## Finding the share of In replaced by Al that gives InAs (wurtzite) the wanted mean nearest-neighbour distance

Task: find the share of In replaced by Al at which the mean nearest-neighbour distance of InAs (wurtzite) reaches 2.64 Å, within 0.01 Å. Each trial is a PBEsol calculation in VASP 6.6.1. For this exercise, the available settings are limited to 0, 33.3, 66.7, 83.3 and 100 %.

The search begins at 100 %, which gives 2.46 Å. Since the starting setting was an extreme one and its result came out too low, the search can only move in one direction. Trying 83.3 % gives 2.47 Å.

Right direction, but not far enough yet. A run at 33.3 % gives 2.51 Å. Since the last step did not go far enough, we continue to 0 % and get 2.64 Å. The target of 2.64 Å is now met within the tolerance, and the search is complete.